### Adjusting pressure to reach a chosen lattice parameter a in AlP (zinc blende)

Goal for AlP (zinc blende): find the pressure that gives a lattice parameter a of 5.472 Å, to within 0.002 Å. Runs are done in VASP 6.6.1 at the PBEsol level. We can set up runs at 0, 0.5, 1 and 1.5 GPa and at no other setting.

The first setting tried is 1 GPa, which gives 5.451 Å.

Pressure usually shortens the lattice parameters. With the value too low, that points to 0 GPa as the next setting. Result: 5.471 Å.

That is within the tolerance of the target, so the search stops here.